Out of 10 crystals that contain selenium, we look for one with a mean nearest-neighbour distance of 2.266 Å, within 0.020 Å, and compute the mean nearest-neighbour distance one candidate at a time with PBE+D3(BJ) in VASP. We already know the mean atomic mass of every candidate, so we list it here:

| candidate | structure | mean atomic mass (u) |
|---|---|---|
| TiSeS | Imm2 | 52.97 |
| GaInSeS | P-6m2 | 73.89 |
| NbAgP2Se6 | C2 | 73.66 |
| Mo2PSe2 | R-3m | 76.16 |
| SeCl4 | P2_12_12_1 | 44.15 |
| BiSe | NiAs type | 143.98 |
| WSeS | P3m1 | 98.29 |
| TaNbSe3S | P3m1 | 90.47 |
| TiSn2Se4S2 | P3m1 | 73.92 |
| ZnBi2Se4 | R-3m | 114.17 |

Here the mean atomic mass helps us. For crystals that contain selenium, earlier results show that a higher mean atomic mass mostly means a larger mean nearest-neighbour distance, so we pick candidates accordingly.

We start with Mo2PSe2, and its mean nearest-neighbour distance comes out at 2.484 Å.

That is too high, so we pick a crystal with a lower mean atomic mass: SeCl4, at 44.15 u, which gives 2.274 Å.

The calculation for SeCl4 gives 2.274 Å, and that meets the target.